Si2GeN4 (Cc): finding the biaxial strain in the (001) plane that gives the wanted volume per atom

Our target is a volume per atom of 10.537 Å³ for Si2GeN4 (Cc), within 0.030 Å³. We vary the biaxial strain in the (001) plane and calculate each setting with PBEsol in GPAW 26.7.0. At present the workflow accepts just the settings -2, -1, 0, +1 and +2 %.

The first run, at 0 %, gives 10.255 Å³. The current value is too low, and stretching a crystal usually gives it more volume. The next run therefore uses +1 % and returns 10.392 Å³. By a linear estimate, the target lies at about +2.1 %. The run at +2 %, the nearest available setting, gives 10.532 Å³. This is within the tolerance, so the search ends.